The search concerns MgZnO2 (P3m1): which biaxial strain in the (0001) plane gives a density of 4.07 g/cm³, within 0.01 g/cm³? It is carried out with PET-OMat-S in UPET 0.3.1. Runs are restricted to the settings -2, -1, 0, +1 and +2 %.

A first run at −2 % gives 4.19 g/cm³. So far the result is too high. It is known that stretching a crystal usually lowers its density. The next setting was therefore −1 %, which gave 4.15 g/cm³. A straight line through the last two runs reaches the target at about +1.0 %. The nearest available setting, +1 %, gives 4.07 g/cm³. The target of 4.07 g/cm³ is met within the tolerance. The search is complete after three runs.